Task for NaScBi2Sb2 (Amm2): tune the strain along [010] under uniaxial stress until the mean nearest-neighbour distance hits 3.1105 Å, within 0.0010 Å. All runs use PET-MAD-S 1.6 in UPET 0.3.1. The only settings we can calculate are -3, -2, -1 and 0 %.

Starting point 0 %. Result: 3.1183 Å.

We know that stretching a crystal usually moves its atoms apart. With the value too high, the next setting is -2 %, and it returns 3.1016 Å.

We fit a straight line to the last two runs, which hits the target near -0.9 %. The run at -1 %, closest to that, gives 3.1106 Å.

The result falls within the tolerance, and the search ends.